## Selecting from crystals of two elements by density

This search asks which of 14 crystals of two elements has a density of 3.9 g/cm³, within 0.4 g/cm³. We calculate the density with r2SCAN in the unnamed plane-wave code, one candidate at a time. We already know the mean atomic mass of every candidate, as the following table shows.

```
candidate    structure  mean atomic mass (u)
FePt2           I4/mmm                 148.7
NiRh2             Immm                  88.2
Ag3Sn       Cu3Au type                 110.6
BaSn2        CdI2 type                 124.9
MgSe       zinc blende                  51.6
YAl3             Fm-3m                  42.5
V5Al              Cmmm                  46.9
NbW               Cmmm                 138.4
CaC2          P4_2/mnm                  21.4
Si3Sn5           P-43m                  84.7
Ru2B3         P6_3/mmc                  46.9
SiGe              C2/m                  50.4
AlSb         NiAs type                  74.4
Mo5Si3          I4/mcm                  70.5
```

In earlier results, crystals of two elements whose mean atomic mass is higher mostly show a density that is higher. The choice of candidates relies on this.

First, we calculate AlSb and obtain 5.3 g/cm³.

To bring the value down, the next candidate is Mo5Si3, with a lower mean atomic mass of 70.5 u. It gives 8.2 g/cm³.

Against the rule of thumb, Mo5Si3 lands further from the target. The mean atomic mass alone does not decide the outcome. Since the value is too high, we move to a lower mean atomic mass and calculate CaC2 (21.4 u), which yields 2.1 g/cm³.

From a straight line through the last two points, the target lies at a mean atomic mass near 35.9 u. The nearest remaining crystal, YAl3 at 42.5 u, returns 3.6 g/cm³.

That matches the target of 3.9 g/cm³ within the tolerance, and the search ends after four runs.